# Finding the strain along [0001] under uniaxial stress that gives Tl (hcp) a chosen density

At which strain along [0001] under uniaxial stress does the density of Tl (hcp) reach 10.796 g/cm³, within 0.004 g/cm³? We answer this with calculations using PBE in VASP 6.6.1. Only the following settings can be used in a run: -1, -0.5, 0, +0.5 and +1 %.

Run 1 is at +1 % and gives 10.730 g/cm³.
At this point the result is too low. It is known that stretching a crystal usually lowers its density. Applying this, the next setting is +0.5 %, and the run gives 10.751 g/cm³.
A straight line through the last two runs reaches the target at about -0.57 %. The nearest available setting is -0.5 %, and it gives 10.794 g/cm³.
This result is within the tolerance, and the search ends after three runs.